I searched for the biaxial strain in the (11-20) plane at which the mean nearest-neighbour distance of Li2TaSbO6 (R3) comes to 1.956 Å, with a tolerance of 0.001 Å, running PBEsol in VASP 6.6.1. The only settings I can do runs at are -1.2, 0, +1.2 and +2.4 %.

My first run was at +1.2 %, which gives 1.973 Å. The current value is too high. I went to -1.2 % because stretching a crystal usually moves its atoms apart, and that run returned 1.956 Å. This is close enough to 1.956 Å, so no further runs were needed.